At which strain along [1-100] under uniaxial stress does the uniaxial stress of ZrHfCN (P3m1) come to −11.00 GPa, within 1.00 GPa? This is determined from r2SCAN calculations carried out in VASP. Within the present scheme, calculations are possible exclusively at -2.4, -1.2, +1.2 and +2.4 %.

A first calculation at +2.4 % gives 9.75 GPa. The current value is too high. It is known that more stretching needs more tensile stress. The search therefore moves to +1.2 %, which yields 5.01 GPa.

A linear estimate from the last two runs gives about −2.9 %. Since −2.4 % is the nearest available setting, it is used next, yielding −10.39 GPa. The result is within the tolerance, so the search is complete after three runs.